For Ge4Se5S3 (C2), we look for the biaxial strain in the (001) plane that gives a density of 3.84 g/cm³ within 0.01 g/cm³. The density is calculated with SevenNet-l3i5, using SevenNet. Only the following settings can be used in a run: -2, -1, 0, +1 and +2 %.

At 0 %, the first run gives 3.88 g/cm³. The next run uses +2 % and gives 3.75 g/cm³. This choice follows from two facts: the value so far is too high, and stretching a crystal usually lowers its density. A linear estimate from the last two runs puts the target near +0.6 %. We use the closest available setting, +1 %. It gives 3.81 g/cm³. Here the search stops without success. The closest result is 3.81 g/cm³, from +1 %. It is one of two neighbouring settings, 0 % and +1 %, whose results lie on either side of the target of 3.84 g/cm³. Neither is within the tolerance. A straight line between these two results meets the target at about +0.6 %.

The following table summarizes every run above, listed in the sequence in which it was done.

```json
[
  {"strain (%)": 0, "density (g/cm³)": 3.88},
  {"strain (%)": 2, "density (g/cm³)": 3.75},
  {"strain (%)": 1, "density (g/cm³)": 3.81}
]
```